Selecting from crystals of space group P6_3/mmc a crystal of given maximum zone-centre phonon frequency without LO shift

The question here is which of 8 crystals of space group P6_3/mmc has a maximum zone-centre phonon frequency without LO shift of 464 cm⁻¹, within 10 cm⁻¹. The maximum zone-centre phonon frequency without LO shift is calculated with PBEsol in the unnamed code, for one candidate at a time.

Previous calculations have already established the mean nearest-neighbour distance of the candidates, and these values are listed here.

\begin{tabular}{lr}
\hline
candidate & mean nearest-neighbour distance (Å) \\
\hline
SrO & 2.4455 \\
Ga2CS & 2.2711 \\
CsCaBr3 & 3.0535 \\
HfNb2C & 2.4105 \\
LaZnSi & 2.6849 \\
NbPt3 & 2.7471 \\
Sc2Ge & 2.7994 \\
Zr2RuB & 2.4737 \\
\hline
\end{tabular}

Earlier results for crystals of space group P6_3/mmc show that those with a larger mean nearest-neighbour distance mostly have a lower maximum zone-centre phonon frequency without LO shift. This guides the choice among the candidates.

The search starts with LaZnSi, and the result is 332 cm⁻¹. The value is below the target, and the next candidate is therefore SrO, whose mean nearest-neighbour distance of 2.4455 Å is smaller. Its result is 317 cm⁻¹. With SrO the result moves away from the target rather than towards it. The mean nearest-neighbour distance is thus not all that matters, though it still guides the further search. Since the result falls short of the target, we turn to a smaller mean nearest-neighbour distance and take Ga2CS, with 2.2711 Å, which gives 462 cm⁻¹. That agrees with 464 cm⁻¹ within the tolerance, so this crystal is the one we were looking for.